## Search over share of Sn replaced by Si for a chosen band gap of SnO2 (Pbcn)

For SnO2 (Pbcn) I look for the share of Sn replaced by Si that brings the band gap to 8.37 eV, give or take 0.20 eV, using PBE0@PBE in GPAW. I did not relax the structures with the method used for these numbers. They were relaxed with PBEsol first. My calculations are restricted to 0, 25, 50, 75 and 100 %, so the answer has to come from those runs.

First run at 0 %: 3.71 eV. My first run was at one end of the range of settings, and its value came out too low. That leaves only settings on one side, so I ran 25 % next. It gives 4.17 eV. The value moved toward the target without reaching it, so I continue to 75 % and get 6.42 eV. That moved the right way but not far enough, so I go further, to 100 %. It gives 8.44 eV. This is close enough to 8.37 eV, and the search ends. From interpolation between the runs, 8.37 eV itself would fall at about 99.1 %.

Table of all runs so far, in the order made:

```
share replaced (%)  band gap (eV)
0                            3.71
25                           4.17
75                           6.42
100                          8.44
```